The question is at which strain along [100] under uniaxial stress the volume per atom of MgZnO2 (Cm) reaches 12.36 Å³, within 0.01 Å³. Calculations with PET-OMat-S in UPET 0.3.1 answer it. Each run must use one of the settings -2, -1, 0, +1 and +2 %.

Starting at 0 % gives a value of 12.31 Å³.

The value so far is too low. It is known that stretching a crystal usually gives it more volume. The next setting is chosen on the side this points to. That setting is +2 %. It gives 12.40 Å³.

A straight line through the two latest points reaches the target at roughly +1.1 %. The setting +1 % comes closest. The run there gives 12.36 Å³.

This value counts as a match for the target of 12.36 Å³. The search ends here.

The table below lists all runs in the order in which they were made.

| strain (%) | volume per atom (Å³) |
|---|---|
| 0 | 12.31 |
| 2 | 12.40 |
| 1 | 12.36 |